### Search over biaxial strain in the (001) plane for a chosen strain normal to the plane in GaTlAsP (Pmm2)

This section records a search for the biaxial strain in the (001) plane that brings the strain normal to the plane of GaTlAsP (Pmm2) to -1.466 %, with a tolerance of 0.200 %. All runs use PBEsol in Quantum ESPRESSO 7.5. Calculations are available only at the following settings: -1.5, -0.75, +0.75 and +1.5 %.

Starting at -0.75 %, the result is 0.741 %. Because a crystal that is stretched in a plane usually gets thinner across it, a value that is too high points the search towards +0.75 %, where the result is -0.759 %. On a straight line through the two latest runs, the target falls at about +1.46 %. At +1.5 %, the nearest setting, the value is -1.545 %. This is within the tolerance, and the search ends after three runs.